We have 13 crystals that contain zinc to choose from. We want one with an elastic constant C13 of 40.80 GPa, give or take 2.00 GPa. Each candidate is calculated in turn with CHGNet 0.3.0 in the chgnet package.

From earlier calculations, each candidate has a known mean nearest-neighbour distance. The table collects them.

<table>
<tr><th>candidate</th><th>structure</th><th>mean nearest-neighbour distance (Å)</th></tr>
<tr><td>Zn2SeS</td><td>P-4m2</td><td>2.396</td></tr>
<tr><td>ZnGeP2</td><td>I-42d</td><td>2.371</td></tr>
<tr><td>ZnSnP2</td><td>I-42d</td><td>2.432</td></tr>
<tr><td>MgZn2O3</td><td>P3m1</td><td>1.997</td></tr>
<tr><td>ZnO</td><td>wurtzite</td><td>2.003</td></tr>
<tr><td>Y2ZnNiO6</td><td>R-3</td><td>1.973</td></tr>
<tr><td>CaZn5</td><td>P6/mmm</td><td>2.711</td></tr>
<tr><td>ZnSnN2</td><td>P3m1</td><td>2.059</td></tr>
<tr><td>ZnSnPF</td><td>P4/mmm</td><td>2.365</td></tr>
<tr><td>MgZnCd2O4</td><td>R3m</td><td>2.052</td></tr>
<tr><td>ZnSiP2</td><td>I-42d</td><td>2.295</td></tr>
<tr><td>ZnGeN2</td><td>P3m1</td><td>1.890</td></tr>
<tr><td>ZnS</td><td>wurtzite</td><td>2.362</td></tr>
</table>

We can lean on earlier results for crystals that contain zinc. In those, crystals with a larger mean nearest-neighbour distance mostly had a lower elastic constant C13. The choice follows this trend. First candidate: ZnSiP2. Its elastic constant C13 is 46.45 GPa. This is too high, so we go to a crystal with a larger mean nearest-neighbour distance. That is ZnS, with 2.362 Å. Its result is 49.69 GPa. This is further from the target than before, even though ZnS was chosen by the rule of thumb. Clearly the mean nearest-neighbour distance is not the only thing that matters. We keep going. We are above the target. So we look for a larger mean nearest-neighbour distance. Zn2SeS, at 2.396 Å, gives 31.68 GPa. That is too low. So next we pick a crystal with a smaller mean nearest-neighbour distance: ZnSnPF, at 2.365 Å. It gives 40.93 GPa. The search is over after four runs: this crystal is the one we were looking for.